Search among crystals that contain carbon for a specified density

For a set of 17 crystals that contain carbon, a candidate with a density of 6.14 g/cm³, within 0.30 g/cm³, was sought. The calculations were performed with the unnamed code and PBEsol, one candidate at a time. For each candidate, the mean atomic mass is already known and is given in the table below.

| candidate | structure | mean atomic mass (u) |
|---|---|---|
| Ta3NbC2 | P3m1 | 109.96 |
| NbCrAlC | P6_3mc | 45.97 |
| TiTa5C6 | P-3m1 | 85.39 |
| NbWCN | P3m1 | 75.69 |
| Hf2Ti4C5 | R-3m | 55.32 |
| ScTaC2 | R-3m | 62.48 |
| TaMoC2 | Pmm2 | 75.23 |
| Ta5W3C8 | R-3m | 97.02 |
| MgC2 | C2/m | 16.11 |
| NbWC | R3m | 96.25 |
| ZrHf3C4 | P4/mmm | 84.34 |
| Nb4VC5 | R-3m | 48.26 |
| MnCoCS | Pmn2_1 | 39.49 |
| HfTiWC3 | P3m1 | 74.37 |
| Zr3C2N | P-31m | 51.95 |
| Nb4CN | P2_1/m | 66.27 |
| Gd2C | R-3m | 108.84 |

Earlier results for crystals that contain carbon show that those with a higher mean atomic mass mostly have a higher density. This trend was used to guide the choice of candidates. For TaMoC2, the first candidate, the density was calculated as 11.65 g/cm³. The value being above the target, the next candidate was MnCoCS, which has a lower mean atomic mass (39.49 u). It gave 6.20 g/cm³. Agreement within the tolerance was thereby obtained, and the search among the crystals was ended after two runs.